Among 10 films with (010) faces, a crystal is sought whose electron affinity equals 1.7 eV to within 0.1 eV. Candidates are calculated one after the other with LDA in CP2K 2026.2. The calculations were performed on structures relaxed beforehand with PBEsol. Earlier calculations provide the band gap for each candidate, as given in the following table.

| candidate | crystal structure | film | band gap (eV) |
|---|---|---|---|
| K3Na2Cl5(010) | Immm | 6.1 Å | 4.824 |
| Mg4ZnO5(010) | Immm | 4.2 Å | 2.563 |
| V2O5(010) | Pmmn | 17.3 Å | 0.862 |
| CsI3(010) | Pnma | 17.0 Å | 1.674 |
| ScAl2InO6(010) | P2_1/c | 7.7 Å | 2.272 |
| MgSiN2(010) | Pna2_1 | 12.9 Å | 3.004 |
| ZrInAgTe3(010) | P2_1/m | 4.1 Å | 0.961 |
| NaBS2(010) | P2_1/c | 8.2 Å | 2.038 |
| La2ScInO6(010) | P2_1/c | 5.7 Å | 2.860 |
| Ge3TeSeS(010) | Cm | 4.0 Å | 0.990 |

For films with (010) faces, earlier results indicate that the electron affinity is mostly smaller where the band gap is larger. The choice of the next candidate follows this.

A first calculation for MgSiN2(010) yields 2.9 eV. This is too high, so a crystal with a larger band gap is taken next: K3Na2Cl5(010), whose band gap is 4.824 eV. It gives 1.7 eV. Having reached the target after two runs, the search ends with this crystal.